# Biaxial strain in the (0001) plane as a control on the density of Si6GeC (R3)

For Si6GeC (R3), the question is which biaxial strain in the (0001) plane yields a density of 3.33 g/cm³ within 0.01 g/cm³. Calculations with PBE, carried out in GPAW, provide the answer. Calculations are available only at the following settings: -3, -2, -1 and 0 %.

The search opens with a run at 0 %, which gives 3.26 g/cm³. The current value is too low, and the physics offers a clear guide here: stretching a crystal usually lowers its density. Following this, the search turns to -1 %, where the value is 3.30 g/cm³. A straight line through the last two runs reaches the target at about -1.8 %. The nearest available setting is -2 %, which gives 3.33 g/cm³. That result is close enough to the target, so no further runs are needed. In total the search took three runs.